# Tuning the volume per atom of BaRu2As2 (I4/mmm) by biaxial strain in the (001) plane

At what biaxial strain in the (001) plane does BaRu2As2 (I4/mmm) have a volume per atom of 21.19 Å³, to within 0.02 Å³? I find out with calculations in UPET, using PET-MAD-S 1.6. Calculations can be done at -2.25, -1.5, -0.75 and 0 % and at no other settings.

The run at -0.75 % comes first and gives 21.33 Å³.

Because stretching a crystal usually gives it more volume, a value that is too high tells me which side to search. I choose -1.5 % and obtain 21.18 Å³.

The result falls inside the tolerance, and I stop the search at this point.